Runs with PBE in SIESTA were used to locate the biaxial strain in the (001) plane at which the in-plane stress of RuWO4 (Cmmm) equals −6.721 GPa to within 0.800 GPa. Runs are restricted to the following settings: -2.4, -1.2, +1.2 and +2.4 %.

The first run, at +1.2 %, gives 4.875 GPa.

So far the value is too high. The next setting follows from the fact that more stretching needs more tensile stress, which points to −2.4 %. Its result is −6.791 GPa.

The value is acceptably close to −6.721 GPa, so no further runs are needed.